In this section I try to find which of 12 crystals that contain boron has a minimum direct gap of 2.9 eV to within 0.2 eV, calculating the minimum direct gap of one candidate after another with LDA (VWN) in FLEUR. Before these calculations, the structures of the crystals had been relaxed with a different method, PBEsol.

For each candidate, the mean atomic mass is already known, as shown in the table below.

| candidate | structure | mean atomic mass (u) |
|---|---|---|
| AlBAs2 | P-4m2 | 46.91 |
| BP | wurtzite | 20.89 |
| AlBN2 | R-3m | 16.45 |
| AlB2Sb3 | Imm2 | 68.98 |
| GaBN2 | R3m | 27.14 |
| AlBP2 | P3m1 | 24.93 |
| BN | wurtzite | 12.41 |
| MgHfB2O6 | R-3 | 32.04 |
| AlBP2 | P-4m2 | 24.93 |
| GaBP2 | P3m1 | 35.62 |
| BAs | zinc blende | 42.87 |
| MgB2C2 | P-3m1 | 13.99 |

The choice of candidates was guided by earlier results for crystals that contain boron, which show that those with a higher mean atomic mass mostly have a smaller minimum direct gap.

The first calculation was done for AlBP2 (P-4m2), and the result is 0.6 eV.

The result is too low, which points to a lower mean atomic mass. The next candidate is therefore BN, with a mean atomic mass of 12.41 u, and it gives 8.2 eV.

A straight line through the last two results puts the target at a mean atomic mass of about 21.14 u. Of the remaining candidates, BP comes closest with 20.89 u, and it gives 2.7 eV.

This is close enough to the target of 2.9 eV, so this crystal is the one that was sought, found after three runs.